A crystal with a chosen change in volume per atom among sodium-doped crystals that contain oxygen

Target: a change in volume per atom of 1.904 %, within 0.100 %. The candidates are 10 sodium-doped crystals that contain oxygen. Their change in volume per atom is calculated one by one with SevenNet-0 in SevenNet.

For each candidate, the distance to the site's neighbours is known from previous calculations. The table collects these values.

| candidate | crystal structure | defect | mean distance to neighbours (Å) |
|---|---|---|---|
| CaTiSiO5 | C2/c | Na-doped, cell of 32 atoms | 2.54 |
| GeO2 | P4_2/mnm | Na-doped, cell of 48 atoms | 2.15 |
| AlGaCu2O4 | P-3m1 | Na-doped, cell of 32 atoms | 2.08 |
| LiNbO3 | R3c | Na-doped, cell of 40 atoms | 2.34 |
| IrO2 | P4_2/mnm | Na-doped, cell of 24 atoms | 2.18 |
| Mg2Al3GaO8 | C2/m | Na-doped, cell of 28 atoms | 2.18 |
| KPd2O3 | R-3m | Na-doped, cell of 48 atoms | 2.68 |
| ZrO2 | P2_1/c | Na-doped, cell of 24 atoms | 2.42 |
| Mg2NbAlO6 | R3 | Na-doped, cell of 40 atoms | 2.31 |
| K2CaC2O6 | R-3m | Na-doped, cell of 44 atoms | 2.97 |

The candidates are sodium-doped crystals that contain oxygen. For such sodium-doped crystals that contain oxygen, earlier results link a larger distance to the site's neighbours with a smaller change in volume per atom in most cases. The choice relies on this link. A first calculation for Na-doped CaTiSiO5 gives 0.901 %. The value falls short. A smaller distance to the site's neighbours should help. Na-doped LiNbO3 has 2.34 Å and gives 1.997 %. This is the crystal sought. The search is complete.